### Picking out one of the crystals of space group P3_121 with a given volume per atom

Among 12 crystals of space group P3_121, which one has a volume per atom of 7.12 Å³, within 0.50 Å³? We calculate the volume per atom one candidate at a time with PET-OMat-S in UPET 0.3.1. For every candidate the mean atomic mass is already known, and here it is:

| candidate | mean atomic mass (u) |
|---|---|
| GaPO4 | 27.45 |
| ZrO2 | 41.07 |
| HfO2 | 70.16 |
| AlAsO4 | 27.65 |
| MgF2 | 20.77 |
| Te | 127.60 |
| CO2 | 14.67 |
| TiO2 | 26.62 |
| VO2 | 27.65 |
| BaZnO2 | 58.68 |
| FePO4 | 25.14 |
| AlPO4 | 20.33 |

So, going by earlier results for crystals of space group P3_121, a higher mean atomic mass mostly means a larger volume per atom, and that is how the candidate is chosen. The first candidate is FePO4, with a volume per atom of 15.03 Å³. The result is too high, so a crystal with a lower mean atomic mass comes next: CO2, with a mean atomic mass of 14.67 u. It gives 7.42 Å³. So this is the crystal we were looking for.